Matching a wanted maximum zone-centre phonon frequency without LO shift within crystals of space group P3m1

The question here is which of 15 crystals of space group P3m1 has a maximum zone-centre phonon frequency without LO shift of 512.4 cm⁻¹, within 30.0 cm⁻¹. We calculate the maximum zone-centre phonon frequency without LO shift for one candidate at a time, using SevenNet-l3i5 in SevenNet 0.13.0. The table below gives the bulk modulus for each candidate, taken from earlier calculations.

```
candidate    bulk modulus (GPa)
GaAuPdSn                   84.5
MgZn2CdTe4                 37.9
AlGa3Sb3P                  44.2
LiSbTeSe                   26.7
TiWC                      226.1
MgZnCdTe3                  36.3
WSiC2                     244.4
TaMoAsC                   195.3
MnCoRu2Ge2                199.0
Al2InSb3                   42.0
Si11Pb                     70.8
VWCN                      308.4
CrWCN                     384.8
Cd4Hg2TeSe5                41.3
CuAgSn3                    56.4
```

Among crystals of space group P3m1, a higher bulk modulus mostly goes with a higher maximum zone-centre phonon frequency without LO shift, according to earlier results. This guided which candidate to try next.

The search begins with CuAgSn3. Its maximum zone-centre phonon frequency without LO shift is 127.9 cm⁻¹.

The result is below the target. We therefore pick TiWC, whose bulk modulus is higher at 226.1 GPa, and obtain 560.7 cm⁻¹.

The next candidate is chosen with a straight line through the last two results, which meets the target at a bulk modulus of about 207.2 GPa. This is closest to MnCoRu2Ge2 (199.0 GPa), which gives 247.0 cm⁻¹.

The search is stopped at this point. Taken together, the results and the search rule place the bulk modulus of the wanted crystal between 199.0 GPa and 226.1 GPa, with 512.4 cm⁻¹ as the aim. No untried candidate has a bulk modulus inside that interval. The nearest value we obtained was 560.7 cm⁻¹, for TiWC.